**Progress on finding a wanted maximum zone-centre phonon frequency without LO shift among crystals of space group P3m1**

Our aim is a crystal with a maximum zone-centre phonon frequency without LO shift of 370.1 cm⁻¹, within 30.0 cm⁻¹, among 11 crystals of space group P3m1. We calculate candidates one after the other with GFN1-xTB in tblite. The table below lists the mean atomic mass of each candidate, which is already known.

| candidate | mean atomic mass (u) |
|---|---|
| AlGa5As5P | 65 |
| In6SbP5 | 80 |
| Al3BAs2P2 | 38 |
| Al4As3P | 45 |
| Ga5SbAs6 | 77 |
| Si5PbC6 | 35 |
| Si5SnC6 | 28 |
| Ge11Pb | 84 |
| ZrSi3C4 | 28 |
| Ge2Sn9C | 102 |
| Si5GeC6 | 24 |

The choice follows a trend from earlier results for crystals of space group P3m1: where the mean atomic mass is higher, the maximum zone-centre phonon frequency without LO shift is mostly lower.

1. The search begins with ZrSi3C4. Its maximum zone-centre phonon frequency without LO shift is 821.3 cm⁻¹.
2. The result is too high, so we move to a crystal with a higher mean atomic mass: In6SbP5, with 80 u. It gives 352.1 cm⁻¹.

This is the crystal in question, and the search ends after two runs.